This record covers a search among 14 crystals that contain gold for a transverse speed of sound of 1.69 km/s within 0.02 km/s. The transverse speed of sound of each candidate was calculated individually, using EAM in LAMMPS. The table below gives the known mean atomic mass for every candidate.

```
candidate           mean atomic mass (u)
FeNi2Au (Pmma)                     92.55
Au2PdPt (P2/m)                    173.86
FeAu3 (C2/m)                      161.69
AgAuPd2 (C2/m)                    129.42
FeAu7 (Fm-3m)                     179.33
Fe2Ni2AuPt3 (Pmm2)                126.41
Ni2Au (Immm)                      104.79
CoAu (P4/mmm)                     127.95
Fe2CoAu (Pmmm)                     91.90
Ni3Au (Imm2)                       93.26
CoCuAu2Pd2 (Pm)                   121.54
CuAu (P4/mmm)                     130.26
AuMo2 (P-3m1)                     129.62
AgAu2Pt (P2/m)                    174.22
```

For crystals that contain gold, earlier results indicated that the transverse speed of sound was mostly lower where the mean atomic mass was higher. The search made use of this. Run one was done for Fe2Ni2AuPt3 and gave 1.80 km/s. With the result too high, the search moved to a higher mean atomic mass: CuAu (130.26 u), which gave 1.50 km/s. The value was below the target. AgAuPd2 followed, with a lower mean atomic mass of 129.42 u, and yielded 1.69 km/s. This crystal matched the requirement, and the search ended after three runs.